### Controlling the band gap of WMoSeS3 (P3m1) by strain along [0001] under uniaxial stress

Calculations with PBE+D3(BJ) in VASP serve to find the strain along [0001] under uniaxial stress that brings the band gap of WMoSeS3 (P3m1) to 0.45 eV, to within 0.01 eV. Calculations are available only at -4.5, -3, -1.5 and 0 %, so the answer must be chosen from these settings.

In the first run, at 0 %, the value obtained is 0.73 eV. A value above the target at the extreme first setting leaves only the settings on one side. Of these, -1.5 % comes next and yields 0.64 eV. The last two points, joined by a straight line, meet the target at roughly -4.7 %. The closest available setting is -4.5 %, with a result of 0.45 eV. With this result inside the tolerance, the search stops.

A complete list of the runs, in the order they were made, appears in the table below.

\begin{tabular}{lr}
\hline
strain (\%) & band gap (eV) \\
\hline
0 & 0.73 \\
-1.5 & 0.64 \\
-4.5 & 0.45 \\
\hline
\end{tabular}